Crystals with the wurtzite structure with a specified minimum direct gap

Which of the 13 crystals with the wurtzite structure has a minimum direct gap of 3.3 eV, to within 0.2 eV? Calculations with PBEsol in FLEUR answer this, taking one candidate at a time.

The mean atomic mass of each candidate, known beforehand, is given in the table.

```
candidate  mean atomic mass (u)
BeTe                      68.31
AlN                       20.49
LiBr                      43.42
CuCl                      49.50
AlSb                      74.37
ZnS                       48.72
ZnO                       40.69
CuI                       95.22
AgBr                      93.89
MgTe                      75.95
ZnSe                      72.18
BeO                       12.51
MgO                       20.15
```

Rule from earlier results, limited to crystals with the wurtzite structure: a higher mean atomic mass mostly goes with a smaller minimum direct gap. This rule guides the choice. Starting with AgBr, the calculated minimum direct gap is 0.9 eV. The value is below the target, which calls for a lower mean atomic mass. BeTe, at 68.31 u, gives 2.7 eV. Too low. Next: ZnS, with a lower mean atomic mass (48.72 u). Result: 2.2 eV. The result for ZnS runs counter to the expected trend and moves away from the target, which shows that more than the mean atomic mass is involved. Further candidates are calculated. Since the value lies below the target, ZnO is chosen for its lower mean atomic mass of 40.69 u. It yields 0.7 eV. The result for ZnO does not follow the rule of thumb and moves away from the target. The mean atomic mass alone does not govern the outcome. The search continues. Since the value lies below the target, MgO is chosen for its lower mean atomic mass of 20.15 u. It yields 3.4 eV. With this result the crystal matches the target of 3.3 eV within the tolerance, and the search stops.